For 11 crystals of space group I-4, the minimum direct gap is calculated with PBEsol in SIESTA, candidate by candidate, until one reaches 4.45 eV within 0.05 eV.

Values of the formation energy, known from earlier calculations, are available for every candidate:

```
candidate  formation energy (eV/atom)
YPS4                          -0.9863
LaPS4                         -1.0877
In4SeC2S                       0.1631
ZrHfSi2O8                     -3.3228
GaAuSnS4                      -0.3879
Ga4SeC2S                      -0.1434
Al4SeC2S                      -0.4936
GaCuSiSe4                     -0.4162
HfTiS4                        -1.2262
CaGaInTe4                     -0.6150
AlInHgTe4                     -0.3449
```

In crystals of space group I-4, the minimum direct gap is mostly smaller when the formation energy is higher, as earlier results show. The search uses this trend to pick candidates.

For AlInHgTe4, the first candidate, the result is 0.95 eV. Since the value is below the target, a crystal with a lower formation energy is chosen next. This is ZrHfSi2O8, at -3.3228 eV/atom, and it gives 4.44 eV. With this value inside the tolerance, the crystal is the one sought, and the workflow finishes after two runs.